Calculations with PBE in CP2K are carried out at several settings of strain along [100] under uniaxial stress in order to determine where the volume per atom of HfWO5 (Pmn2_1) reaches 14.162 Å³, within 0.010 Å³. Runs can be carried out at -3.6, -2.4, -1.2 and 0 % only.

Starting at 0 %, the value obtained is 14.310 Å³.

At this stage the result is too high. It is known that stretching a crystal usually gives it more volume. The search therefore moves to -1.2 %, where the calculated value is 14.237 Å³.

A straight line through the last two runs reaches the target at about -2.4 %. The nearest available setting is -2.4 %, which gives 14.167 Å³.

The deviation from 14.162 Å³ is within the tolerance. The search is therefore complete after three runs.

The runs described above are listed below in the order in which they were performed.

```
strain (%)  volume per atom (Å³)
0                         14.310
-1.2                      14.237
-2.4                      14.167
```